Finding the biaxial strain in the (001) plane that gives Sn4Pb2Se3S3 (P2/m) the wanted mean nearest-neighbour distance

The task here is to find the biaxial strain in the (001) plane at which Sn4Pb2Se3S3 (P2/m) has a mean nearest-neighbour distance of 2.952 Å, allowing 0.002 Å either way. The calculations use PBEsol in VASP 6.6.1. I can only run the calculation at the following settings: -1.6, -0.8, 0, +0.8 and +1.6 %.

The first run, at +0.8 %, gives 2.946 Å. My result is too low at this point. Since stretching a crystal usually moves its atoms apart, the next setting should be +1.6 %. It gives 2.955 Å. The search ends without a match. +0.8 % and +1.6 % are neighbouring settings whose results bracket 2.952 Å, yet both miss the tolerance. I report +1.6 % as the closest, at 2.955 Å, and a linear interpolation puts the target near +1.33 %.